## A search of crystals that contain titanium for a given longitudinal speed of sound

Goal: a longitudinal speed of sound of 7.258 km/s, within 0.070 km/s, among 11 crystals that contain titanium. Candidates are run singly with PET-OMat-S in UPET 0.3.1.

Each candidate's mean atomic mass is known in advance:

| candidate | structure | mean atomic mass (u) |
|---|---|---|
| TiAl3CoNiRh2 | Amm2 | 57 |
| Ti2MnFe | P4/mmm | 52 |
| ZrTi2V2N5 | Cm | 36 |
| TiTaAlRu | Pmmm | 89 |
| Ti2NbAl12Mo | P4/mmm | 38 |
| TiAs | NiAs type | 61 |
| Ti2V2NiSi3 | Pm | 43 |
| La2TiFeO6 | Fm-3m | 48 |
| TiV3Mo8 | P-4m2 | 81 |
| TiNb3Al2Ru6 | P-3m1 | 82 |
| Ti4Fe3Co | Im-3m | 52 |

Earlier results for crystals that contain titanium show that those with a higher mean atomic mass mostly have a lower longitudinal speed of sound. This guides the choice of the next candidate. TiTaAlRu is calculated first and gives 5.152 km/s. To raise the value, Ti2V2NiSi3 (mean atomic mass 43 u, so lower) is tried: 7.252 km/s. Search complete: Ti2V2NiSi3, with 7.252 km/s, after two runs.